**Mean nearest-neighbour distance of In (I4/mmm) as a function of share of In replaced by Ga**

The aim was to find the share of In replaced by Ga that brings the mean nearest-neighbour distance of In (I4/mmm) to 3.083 Å, within 0.020 Å. I calculated it with r2SCAN+D3(BJ) in the unnamed plane-wave code. Only the settings 0, 37.5, 50, 87.5 and 100 % are open to calculation here.

My first run was at 100 %, and the result is 2.816 Å. At the extreme setting used first, the result was too low. I therefore turned to the remaining side and ran 50 %, which gives 3.017 Å.

The linear estimate from the last two runs is about 34 %. I used 37.5 %, the nearest setting available, and it gives 3.070 Å. This is within the tolerance, so I ended the search here.

For reference, I give every run in the table below, in the order of calculation.

\begin{tabular}{lr}
\hline
share replaced (\%) & mean nearest-neighbour distance (Å) \\
\hline
100 & 2.816 \\
50 & 3.017 \\
37.5 & 3.070 \\
\hline
\end{tabular}